Which biaxial strain in the (110) plane gives PbTiO3 (P4mm) a minimum direct gap of 3.801 eV, within 0.010 eV? Runs with G0W0@LDA in ABINIT settle this. All structures were first relaxed using PBEsol. Restrict the search to 0, +1, +2 and +3 %, since these are the only settings at which runs can be carried out.

At 0 % the result is 3.770 eV. Since the first run was already at an end of the range and came out too low, all remaining settings lie on one side. +2 % is next and gives 3.853 eV. Linearly, the target would lie at about +0.7 %. The closest setting available is +1 %. It gives 3.844 eV. So no available setting reaches 3.801 eV within the tolerance: 0 % and +1 % are neighbours whose results lie on either side of it. We settle on 0 %, the closer of the two, with 3.770 eV. By linear interpolation the target corresponds to about +0.4 %.